Which of 13 crystals that contain cobalt has a density of states near the Fermi level of 0.4 states/eV per atom, within 0.1 states/eV per atom? The density of states near the Fermi level is calculated for one candidate at a time with PBE in FLEUR. The crystal structures had previously been relaxed with LDA. Each candidate's mean atomic mass, known beforehand, is given in the table below.

\begin{tabular}{lrr}
\hline
candidate & structure & mean atomic mass (u) \\
\hline
CoNiPtSi6 & Imm2 & 53 \\
TiCo2 & cubic Laves & 55 \\
CoNiPt2Si2 & R-3m & 94 \\
CoNiRuSi6 & P3m1 & 43 \\
ZnCo6GeC2 & P4/mmm & 52 \\
CoNi2Si6 & Immm & 38 \\
Co2Ni2Cu & R3m & 60 \\
MnFeCo3Ni3 & Pmmm & 58 \\
Fe2CoNiB4 & Pm & 34 \\
Co3Pd & Pmm2 & 71 \\
Co2RuSi & Heusler & 62 \\
Mn2FeCo & Pmmm & 56 \\
NbCo2 & cubic Laves & 70 \\
\hline
\end{tabular}

The choice is guided by earlier results for crystals that contain cobalt, in which a higher mean atomic mass is mostly accompanied by a higher density of states near the Fermi level.

For CoNi2Si6, the first candidate, the density of states near the Fermi level comes out at 0.1 states/eV per atom.

The result falls short of the target. The next candidate is therefore ZnCo6GeC2, whose mean atomic mass is higher at 52 u, and it yields 0.6 states/eV per atom.

A straight line through the last two results puts the target at a mean atomic mass of about 46 u. Of the candidates left, CoNiRuSi6 comes nearest (43 u), and it gives 0.3 states/eV per atom.

After three runs, CoNiRuSi6 gives 0.3 states/eV per atom, which is within tolerance.